The task is to find the pressure that gives Li2NbBiSe6 (R-3) a density of states near the Fermi level of 0.516 states/eV per atom, to within 0.009 states/eV per atom. The density of states near the Fermi level is calculated with PBEsol in GPAW. The settings open to calculation are 0, 1.5, 3 and 6 GPa.

Starting at 0 GPa, we obtain 0.639 states/eV per atom. With the first run at the edge of the range and its value too high, one side of the range is closed. The next run is at 1.5 GPa. Its value is 0.560 states/eV per atom.

By a linear estimate, the target lies at about 2.3 GPa. The closest setting we can use is 3 GPa, which gives 0.517 states/eV per atom. With this result the target is met within the tolerance. In total the search took three runs.

The following table gathers the runs just described. Their order is the order of execution.

```
pressure (GPa),DOS within 0.2 eV of the Fermi level (states/eV per atom)
0,0.639
1.5,0.560
3,0.517
```